Using PET-MAD-S 1.6 in UPET, the formation energy of 14 crystals that contain cadmium is calculated one at a time until one comes to -0.70 eV/atom, within 0.04 eV/atom. Here are the candidates with their mean atomic masses, which are known in advance:

| candidate | structure | mean atomic mass (u) |
|---|---|---|
| CdPbS2 | R-3m | 95.93 |
| CdSe2 | Pa-3 | 90.12 |
| MgZn2CdS4 | P3m1 | 49.46 |
| ZnCd2Te3 | Cm | 112.17 |
| Cd3PbS4 | R3m | 84.08 |
| ZnCdSe2 | P-4m2 | 83.93 |
| K2CdSiSe4 | I-4 | 66.82 |
| ZnCd5BiAsP2 | Amm2 | 97.33 |
| ZnCdSn2Sb4 | I-4 | 112.78 |
| Cd4Au | Ccce | 129.32 |
| Cd4PTe2Br | Pmm2 | 101.96 |
| GaIn3Cd2S8 | C2 | 63.96 |
| CdS | wurtzite | 72.23 |
| CdAg2SiS4 | I-42m | 60.56 |

What helps here is that, for crystals that contain cadmium, earlier results show a higher mean atomic mass mostly going with a higher formation energy. I picked candidates on that basis.

I started with ZnCdSe2, which gave -0.81 eV/atom.

That is too low, so the next candidate has a higher mean atomic mass: CdSe2, with 90.12 u. It gave -0.47 eV/atom.

Drawing a straight line through the last two results, the target should lie near a mean atomic mass of 85.93 u. The closest remaining candidate is Cd3PbS4 (84.08 u), which gave -0.72 eV/atom.

Since that is close enough to -0.70 eV/atom, this crystal is the one the search was meant to find, and the search ends after three runs.